### Screening crystals with the Heusler structure for a target degree of spin polarisation near the Fermi level

Using SIESTA 5.4.2 with PW91, candidates from 8 crystals with the Heusler structure are calculated one by one until one has a degree of spin polarisation near the Fermi level of 36 % within 2 %. Prior to these calculations, PBE was used to relax the structures.

Each candidate's mean atomic mass is known in advance and listed below.

| candidate | mean atomic mass (u) |
|---|---|
| MnPd2Sb | 97.38 |
| MnInNi2 | 71.79 |
| GaFe2Co | 60.09 |
| TiMnCo2 | 55.17 |
| MnAlAu2 | 118.97 |
| FePt2Ir | 159.56 |
| GaCoW2 | 124.08 |
| MnNi2Sb | 73.52 |

Guiding the choice is a trend from earlier results for crystals with the Heusler structure: those with a higher mean atomic mass mostly have a lower degree of spin polarisation near the Fermi level.

Starting with MnNi2Sb gives 11 %. That is too low, so a crystal with a lower mean atomic mass is next: TiMnCo2, whose mean atomic mass is 55.17 u. It gives 65 %. Drawing a straight line through the last two points suggests a mean atomic mass of roughly 65.02 u, so GaFe2Co (60.09 u) is next. It gives 63 %. Above target, so the search moves to a higher mean atomic mass: MnInNi2 at 71.79 u gives 36 %. This crystal is the one sought, matching 36 %. The search ends after four runs.